The search covers 14 crystals of space group P3m1 for a maximum zone-centre phonon frequency without LO shift of 477.3 cm⁻¹, within 30.0 cm⁻¹. Each candidate is run separately with PET-OMAD-S+D3(BJ) in UPET. The volume per atom of every candidate is known from earlier calculations and listed below.

| candidate | volume per atom (Å³) |
|---|---|
| W2Mo2TeS7 | 17.152 |
| ScGaAs2 | 24.325 |
| BaAlSiH | 19.489 |
| Al4Te2SeS | 25.331 |
| Na2Al2Se3S | 23.396 |
| ScInN2 | 14.463 |
| Zn2IN | 18.480 |
| Mg2ZnCdSe4 | 24.831 |
| Sc2AlGaN4 | 12.241 |
| GaInSb2 | 30.379 |
| Zn3CdO4 | 12.539 |
| Mg2ZnCdS4 | 21.571 |
| Si4SnC5 | 11.197 |
| Mg2ZnCdTe4 | 30.946 |

Among crystals of space group P3m1, those whose volume per atom is larger have mostly shown a lower maximum zone-centre phonon frequency without LO shift in earlier results. The search uses this as a guide.

The first candidate, Na2Al2Se3S, gives 616.5 cm⁻¹. To come down, the next choice is Al4Te2SeS, whose volume per atom of 25.331 Å³ is larger. It gives 450.1 cm⁻¹. This crystal fits the target, so the search stops here.